The search covered 8 crystals of space group Amm2 that contain germanium, and the aim was an electron mean free path at 300 K of 32.2 nm, within 0.8 nm. The electron mean free path at 300 K was obtained for each candidate in turn with PBEsol in the unnamed plane-wave code.

Values of the Drude plasma energy, known for each candidate from earlier work, are given in the table below.

| candidate | Drude plasma energy (eV) |
|---|---|
| WMoSi2Ge2 | 2.43 |
| TaWSi2Ge2 | 4.37 |
| V2Si3Ge | 4.69 |
| W2Si3Ge | 2.75 |
| VWSi2Ge2 | 3.73 |
| Ta2Si3Ge | 5.61 |
| Mo2Si3Ge | 2.35 |
| La2SiGe | 3.31 |

The selection was guided by earlier results for crystals of space group Amm2 that contain germanium, in which the electron mean free path at 300 K was mostly shorter where the Drude plasma energy was higher.

For VWSi2Ge2, the first candidate, the electron mean free path at 300 K was 11.3 nm.

Too low a value led to Mo2Si3Ge, whose Drude plasma energy of 2.35 eV was lower. The calculation gave 32.2 nm.

This crystal was therefore the one sought, and the search ended after two runs.